The question is which of 15 crystals of two elements has a density of 6.7 g/cm³, within 0.3 g/cm³. It is answered by calculating the density of the candidates one by one, with AM05 in VASP 6.6.1.

The mean atomic mass of each candidate is already known and is listed in the following table.

| candidate | mean atomic mass (u) |
|---|---|
| Ga12W (Im-3) | 78.5 |
| GaFe3 (Fm-3m) | 59.3 |
| VAl3 (I4/mmm) | 33.0 |
| AlCu2 (Cmcm) | 51.4 |
| ScCu (CsCl type) | 54.3 |
| CoGe (P2_13) | 65.8 |
| ZnS (zinc blende) | 48.7 |
| Ti5Ir3 (P4/mmm) | 102.0 |
| W2Ge (I4/mcm) | 146.8 |
| Be12Pt (I4/mmm) | 23.3 |
| Al2Ir (P-62m) | 82.1 |
| WO3 (ReO3 type) | 58.0 |
| CdTe (zinc blende) | 120.0 |
| Nb3Sn (Pm-3n) | 99.4 |
| Cu2O (antifluorite) | 47.7 |

For crystals of two elements, the mean atomic mass and the density have mostly risen together in earlier results: a higher mean atomic mass went with a higher density. The next candidate is chosen on this basis.

The calculation is first made for ScCu, giving 5.4 g/cm³. The result lies below the target. For this reason CoGe is taken next, as its mean atomic mass is higher (65.8 u). A value of 9.2 g/cm³ is obtained. The next candidate is chosen with a straight line through the last two results, which meets the target at a mean atomic mass of about 58.2 u. This is closest to WO3 (58.0 u), which gives 7.0 g/cm³. The crystal that was sought has thus been found.